I want to know at which share of Ni replaced by Pd the volume per atom of Ni (fcc) comes to 12.1 Å³, within 0.2 Å³. To find out, I run MEAM calculations in LAMMPS 22 Jul 2025. I can only run the calculation at the following settings: 0, 25, 50, 75 and 100 %.

A run at 100 % comes first, and it yields 14.7 Å³. Since I began at an extreme setting and the value was too high, every remaining candidate lies on one side of it. I therefore move to 50 % and obtain 13.1 Å³. The linear estimate from the last two runs puts the target at about 19 %. The nearest setting I can use is 25 %, and there I get 12.1 Å³. The result is close enough to the target, so I end the search after three runs.